# AlGa3As2P2 (Pm): setting the lattice parameter c by share of Ga replaced by In

The question is which share of Ga replaced by In brings the lattice parameter c of AlGa3As2P2 (Pm) to 7.1407 Å, within 0.0200 Å. Calculations with PBE in Quantum ESPRESSO 7.5 answer it. Runs are possible only at 0, 33.3, 66.7 and 100 %.

Starting at 0 % yields 6.8680 Å.

The first setting lay at the edge of the range. The resulting value was too low. The search could only continue in one direction. It continued with 66.7 %. The value there is 7.1502 Å.

This is close enough to 7.1407 Å. The search is complete.